We want the biaxial strain in the (100) plane that brings the minimum direct gap of ZrO2 (P4_2/mnm) to 4.145 eV, with a tolerance of 0.010 eV. To find it, we run calculations with r2SCAN in VASP at several settings. The available settings are limited to -2.4, -1.2, 0, +1.2 and +2.4 %.

Our first try is at 0 %, and it comes out at 4.102 eV. That is too low. From one run we cannot tell which way to go, so we try +1.2 % next. It gives 4.058 eV. From the last two results, a straight line suggests about -1.2 %. So we try -1.2 %, the nearest available setting. The result is 4.144 eV. This is within the tolerance, so the search ends here.